### Matching a target band gap within a set of crystals that contain lead

Target: a band gap of 0.5 eV, within 0.1 eV, among 16 crystals that contain lead. Candidates are calculated one at a time with PBEsol in Quantum ESPRESSO. Formation energy from earlier calculations, by candidate:

| candidate | formation energy (eV/atom) |
|---|---|
| Ba4NbRuPb2O12 (I4/mmm) | −2.1280 |
| Cd2PbS3 (I-4m2) | −0.4911 |
| HfPbSO2 (P4/mmm) | −2.0633 |
| Pb5Te2SeS2 (I4mm) | −0.4275 |
| Si3PbC4 (R3m) | 1.0518 |
| Cs2Pb2Br3Cl3 (Pmmm) | −1.4822 |
| Au3Pb (Cu3Au type) | 0.0799 |
| CdSnPbTeSe2 (Cm) | −0.4029 |
| Cs2SnPbI6 (P4/mmm) | −1.1530 |
| HfTi2Pb3O9 (Pmm2) | −2.4724 |
| Pb2SeS (R-3m) | −0.5495 |
| YPbPS (P4/mmm) | −1.0757 |
| Ba2PbO4 (I4/mmm) | −2.0793 |
| Mg3PbS4 (Pm-3m) | −1.1218 |
| SiPbB2O6 (R-3) | −2.3244 |
| NaPb (CsCl type) | −0.1189 |

Guide for the choice: in earlier results on crystals that contain lead, those with a higher formation energy mostly had a smaller band gap.

The first candidate is Au3Pb, with a band gap of 0.0 eV. That is too low. Next comes a crystal with a lower formation energy: CdSnPbTeSe2, at −0.4029 eV/atom. It gives 0.0 eV. Below target. Pb2SeS, whose formation energy is lower at −0.5495 eV/atom, gives 0.2 eV. The value is too low. YPbPS, with a lower formation energy of −1.0757 eV/atom, comes next and gives 0.0 eV. For YPbPS the result moved the wrong way. This shows that formation energy alone does not determine the outcome. The search continues. To raise the result, a crystal with a lower formation energy is selected: Cs2Pb2Br3Cl3 (−1.4822 eV/atom). Its calculation yields 1.5 eV. The last two results, joined by a straight line, place the target near a formation energy of −1.2112 eV/atom. Cs2SnPbI6, with −1.1530 eV/atom, is closest of those left. Result: 0.6 eV. This crystal satisfies the search for 0.5 eV. Total: six runs.